We are looking for a crystal with a minimum direct gap of 0.853 eV, within 0.200 eV, among 12 crystals that contain silicon. The minimum direct gap of each candidate is calculated with HSE03 in the unnamed code, one by one. For the geometry, an earlier relaxation with PBE was used. Each candidate's mean atomic mass is known in advance, as the table shows:

```
candidate      structure  mean atomic mass (u)
TiSiO4             F-43m                    23
SnSiO4               I-4                    35
BaNa2Si4            Ima2                    42
MgZnSi4O10          Amm2                    23
HfSiO4             F-43m                    45
ZrSiC2              P3m1                    36
VCoSi       half-Heusler                    46
ZrSi3O8             P2/m                    25
Si3GeO8             C2/m                    24
SiGe3                 Cm                    61
ZnSiO3                Cm                    28
Zn4SiGeO8            I-4                    35
```

Past results for crystals that contain silicon point the way, since a higher mean atomic mass in these crystals has mostly come with a smaller minimum direct gap.

First up is Zn4SiGeO8, and its minimum direct gap is 3.917 eV.

The result is above the target, so we turn to a crystal with a higher mean atomic mass, namely VCoSi (46 u), which gives 1.817 eV.

That is too high, so the next pick has a higher mean atomic mass: SiGe3, at 61 u. It gives 0.850 eV.

That matches the target of 0.853 eV, so this crystal is the one the search was after.